### Density among crystals that contain carbon

The target is a density of 7.484 g/cm³, within 0.300 g/cm³. The candidates are 13 crystals that contain carbon. They are calculated one after the other with PET-OMat-S in UPET 0.3.1. Each candidate's mean atomic mass is already available. The table shows it:

| candidate | structure | mean atomic mass (u) |
|---|---|---|
| Ta2NbVC2 | P3m1 | 88.30 |
| TiV3Al2C2 | P3m1 | 34.83 |
| Si7C3 | Imm2 | 23.26 |
| ZrTa2WC4 | Cmmm | 85.63 |
| GePb3C2 | C222_1 | 119.71 |
| Ta3NbC2N2 | P3m1 | 85.97 |
| TiNbCN | R3m | 41.70 |
| Si4GeSnC4 | Imm2 | 35.17 |
| Si5SnC6 | P31m | 27.60 |
| NbCrCN | R3m | 42.73 |
| TiNb4CN4 | R3m | 48.75 |
| Nb6C5N | C2/m | 52.62 |
| WC | zinc blende | 97.93 |

The choice is guided by earlier results. For crystals that contain carbon, a higher mean atomic mass mostly means a higher density. TiV3Al2C2 is calculated first and gives 4.634 g/cm³. Below target. We move to a higher mean atomic mass and calculate Nb6C5N, at 52.62 u. This gives 7.659 g/cm³. Its result meets the target of 7.484 g/cm³. This crystal is the answer.